Setting the density of states near the Fermi level of La3Mn3Al2C2 (P-4m2) by adjusting the pressure

At what pressure does La3Mn3Al2C2 (P-4m2) reach a density of states near the Fermi level of 0.45 states/eV per atom, to within 0.01 states/eV per atom? Calculations with r2SCAN in VASP answer this. The crystal structures were relaxed beforehand with PBEsol. Any answer must be taken from the settings that can actually be run, which are 0, 4, 8 and 12 GPa.

At 8 GPa, the first value obtained is 0.49 states/eV per atom. This is above the target. With only one point, the direction is not yet clear, so we try 4 GPa next, which gives 0.58 states/eV per atom. That moved away from the target, so we turn round and try 12 GPa, on the other side, which gives 0.45 states/eV per atom. That is close enough to the target of 0.45 states/eV per atom, and the search stops after three runs.